Which of 9 crystals of three elements reaches a maximum zone-centre phonon frequency without LO shift of 544.2 cm⁻¹, to within 30.0 cm⁻¹? Candidates are calculated in turn with LAK in VASP. Earlier calculations give the mean nearest-neighbour distance of each candidate, listed in the table below.

| candidate | structure | mean nearest-neighbour distance (Å) |
|---|---|---|
| PbZrO3 | cubic perovskite | 2.2701 |
| Ca3SbAs | Pmm2 | 3.0195 |
| Al2SbAs | P-4m2 | 2.5669 |
| Ca2NF | P-3m1 | 2.4541 |
| HfSiO4 | F-43m | 1.6698 |
| Al2SbAs | R3m | 2.5467 |
| Al2SbP | R3m | 2.4700 |
| TiPtGe | half-Heusler | 2.5983 |
| SnSiO4 | F-43m | 1.6581 |

The choice is guided by earlier results for crystals of three elements: in these, a larger mean nearest-neighbour distance mostly comes with a lower maximum zone-centre phonon frequency without LO shift.

For Al2SbAs (R3m), the first candidate, the result is 355.9 cm⁻¹. With the result below the target, the search moves to a smaller mean nearest-neighbour distance and takes PbZrO3 (2.2701 Å), which gives 524.0 cm⁻¹. This is the crystal that matches 544.2 cm⁻¹, found after two runs.